The aim is to find the share of Cd replaced by Y at which CdO (zinc blende) has a lattice parameter a of 5.0912 Å within 0.0030 Å, using PBEsol calculations in VASP 6.6.1. Runs are available only at 0, 6.25, 12.5 and 25 %.

At 25 %, the starting point, the result is 5.1268 Å. A run at one limit of the range gave a value that is too high. The search can only move inward from there. Next comes 12.5 %, with a result of 5.0979 Å. The step helped but did not suffice. At 0 %, further along, the result is 5.0734 Å. A linear estimate from the last two runs puts the target near 9.1 %. The closest setting available is 6.25 %, and it yields 5.0835 Å. The available settings do not reach 5.0912 Å within the tolerance. It lies between the results for 6.25 % and 12.5 %, which are neighbours. 12.5 % is nearest, with 5.0979 Å. By linear interpolation, the target corresponds to about 9.6 %.